# Band gap among crystals of space group R3

The question here is which of 9 crystals of space group R3 reaches a band gap of 1.692 eV, give or take 0.100 eV. We calculated the band gap one candidate at a time, using PBE in CP2K. We did not relax the structures in this step. They had already been relaxed with PBEsol.

Here is the mean atomic mass of each candidate, which is known before the search starts.

```
candidate	mean atomic mass (u)
Ge3Sn3N8	49.0
TiCo2SnO6	38.0
GaHgSn2O6	60.4
Mn3WO6	44.5
ZnCdSi2O6	33.0
Al3Pt4Ge	116.7
Li2NbVO6	25.4
Li2Nb2Te3O3	63.0
Ti3Si3N8	24.3
```

Previous results for crystals of space group R3 suggest that the mean atomic mass and the band gap tend to move in opposite directions: a higher mean atomic mass mostly means a smaller band gap. We let this guide our choice.

For Al3Pt4Ge, our first candidate, we get a band gap of 0.000 eV. The value is below the target, so we picked GaHgSn2O6, which has a lower mean atomic mass (60.4 u). Its result is 0.000 eV. This is lower than we want, so we went to Ti3Si3N8, whose mean atomic mass of 24.3 u is lower. We get 1.664 eV. That does it. Ti3Si3N8 comes out at 1.664 eV, and we reached the target of 1.692 eV in three runs.